Using UPET with PET-OMAD-S, we search for the share of Se replaced by S at which the lattice parameter b of GeSe (single layer) equals 4.111 Å to within 0.002 Å. For this question, results are available only for 0, 25, 50, 75 and 100 %.

At 100 %, the first calculation yields 4.037 Å. Since the first run sat at an extreme setting and gave too low a value, only one direction is left to search. The next run used 50 %. It gave 4.110 Å. This value is close enough to the target, so the search is finished.